Strain along [001] under uniaxial stress as a handle on the mean nearest-neighbour distance of In4SbAsP2 (Pm)

Let's find, for In4SbAsP2 (Pm), the strain along [001] under uniaxial stress at which the mean nearest-neighbour distance is 2.609 Å, allowing 0.001 Å either way. The calculations are done with r2SCAN in VASP. Here the choice is fixed in advance: a run is possible at -0.75, 0, +0.75 and +1.5 % and at no other setting.

We start at 0 % and get 2.605 Å.

Here is the reasoning. The value is too low, and stretching a crystal usually moves its atoms apart. Following that, we pick +1.5 % and get 2.613 Å.

A straight line through the last two runs hits the target at about +0.75 %. The nearest available setting is +0.75 %, and there we get 2.609 Å.

Here the result is inside the tolerance, and the search is done after three runs.